At which strain along [001] under uniaxial stress does the transverse strain of Hg5TeSe4 (I-4m2) come to -0.80 %, to within 0.08 %? We answer this question with Stillinger-Weber calculations in LAMMPS. Runs may be carried out at -2, -1, +1 and +2 %, and at no other settings.

The calculation at -1 %, our starting point, gives 0.39 %. Because a crystal that is stretched in one direction usually shrinks across it, a result that is too high tells us on which side of the current setting to look. The next run uses +2 % and yields -0.77 %. This agrees with the target within the tolerance, and the search concludes.